What we set out to find was the biaxial strain in its plane that brought the electron affinity of Ge2Bi3SbTe8 (single layer) to 4.32 eV within 0.04 eV, using PBE calculations in GPAW with local orbitals. All the crystal structures had been relaxed beforehand with PBEsol, and those were the structures the calculations used. Only the settings -3, -1.5, 0, +1.5 and +3 % are admissible for the calculations.

At 0 %, the starting point, the calculation gave 3.86 eV. The value was below the target, but a single point did not show the direction, so we tried −1.5 % next and got 3.65 eV. Going by a straight line through the two latest results, the target sat at roughly +3.3 %. The closest setting on offer was +3 %, which came out at 4.31 eV. So we had hit the target within the tolerance and stopped.